For In5As3P2 (Imm2), the volume per atom depends on the biaxial strain in the (010) plane. Runs with PET-OMat-S in UPET 0.3.1 are used to find where it equals 28.9 Å³, within 0.1 Å³. The available runs are limited to -0.75, 0, +0.75 and +1.5 %.

A first calculation at 0 % gives 28.3 Å³. The current value is too low. Since stretching a crystal usually gives it more volume, the setting should move accordingly. The next run uses +1.5 %. Its value is 28.9 Å³. This meets the target of 28.9 Å³. The setting is +1.5 %, with a value of 28.9 Å³, found after two runs.